Screening films with (001) faces by ionisation energy

The task: find one of 13 films with (001) faces whose ionisation energy is 7.0 eV, within 0.1 eV. We calculate candidates one by one with PBE in CP2K. We already know the mean nearest-neighbour distance of every candidate from earlier calculations. Here they are.

| candidate | crystal structure | film | mean nearest-neighbour distance (Å) |
|---|---|---|---|
| Al2Ge2O7(001) | C2/c | 9.1 Å | 1.76 |
| ZrO2(001) | P4_2/mnm | 8.2 Å | 2.02 |
| ScTaO4(001) | P2/c | 5.2 Å | 1.89 |
| CrO2(001) | – | 7 Å, O at the surface | 1.78 |
| TiO2(001) | C2/m | 12.5 Å | 1.87 |
| HfO2(001) | Pbca | 5.0 Å | 2.00 |
| MgO(001) | rock salt | 6.3 Å | 2.14 |
| RbF(001) | rock salt | 5.7 Å | 2.76 |
| BaSiN2(001) | Cmce | 3.8 Å | 1.90 |
| PbSe(001) | rock salt | 18.3 Å | 2.93 |
| SnTe(001) | rock salt | 16.0 Å | 3.09 |
| LuTaO4(001) | P2/c | 7.9 Å | 1.93 |
| AlN(001) | rock salt | 10.1 Å | 2.02 |

Earlier data on films with (001) faces show a trend. Those with a larger mean nearest-neighbour distance mostly have a lower ionisation energy. We let this trend guide the search.

Candidate one is RbF(001). The calculation gives 5.5 eV.

Too low. MgO(001) has a smaller mean nearest-neighbour distance, 2.14 Å. Its result is 5.0 eV.

Here the guide does not hold. MgO(001) moves away from the target, so the mean nearest-neighbour distance is not the whole story. We go on. We need a higher value, so we move to a smaller mean nearest-neighbour distance. Al2Ge2O7(001) has 1.76 Å and gives 7.9 eV.

The linear estimate gives a mean nearest-neighbour distance of about 1.88 Å. Of the crystals left, TiO2(001) lies nearest, at 1.87 Å. We get 7.0 eV.

TiO2(001) meets the target with 7.0 eV. The search takes four runs.